In search of the right pressure: the band gap of ScSb3Te3Se3 (Cm)

The aim here is to find the pressure at which ScSb3Te3Se3 (Cm) attains a band gap of 0.527 eV, to within 0.020 eV. The answer comes from calculations with PBE, run in GPAW. Within this study, a crystal can be computed at 0, 1, 2 and 3 GPa only.

The search begins at 0 GPa, where the result is 0.725 eV. With the extreme setting of the first run giving too high a result, every remaining candidate lay on a single side of it. Of these, 1 GPa was tried next, and the calculation returned 0.535 eV. The value is acceptably close to 0.527 eV, and no further runs are required.